The goal is to find, among 13 crystals of space group I-42m, one with an extinction coefficient at 589 nm of 0.687 to within 0.060. We compute the extinction coefficient at 589 nm candidate by candidate, using PBEsol in GPAW. From earlier calculations we already know the band gap of each candidate:

| candidate | band gap (eV) |
|---|---|
| Li2GaInS4 | 2.0 |
| Cu2HgSnSe4 | 0.0 |
| ZnIn2SnSb4 | 0.0 |
| Cu2HgGeTe4 | 0.0 |
| Mg2InAgS4 | 1.6 |
| GaInAg2S4 | 0.3 |
| Cu2HgGeS4 | 0.0 |
| GaInAu2S4 | 0.0 |
| ZrZnCu2Se4 | 0.8 |
| ZnCu2GeSe4 | 0.0 |
| Zr3HfO8 | 4.1 |
| ZrZnAg2Se4 | 0.9 |
| CdCu2GeSe4 | 0.0 |

We can lean on earlier results here. For crystals of space group I-42m, a larger band gap mostly comes with a lower extinction coefficient at 589 nm.

The search opens with Mg2InAgS4, with an extinction coefficient at 589 nm of 0.237. Below the target. Next is ZrZnCu2Se4, whose band gap is smaller at 0.8 eV, giving 1.561. A linear estimate from the last two results suggests a band gap of roughly 1.3 eV. The nearest remaining candidate is ZrZnAg2Se4, with 0.9 eV, and it gives 0.741. So this is the crystal we were looking for.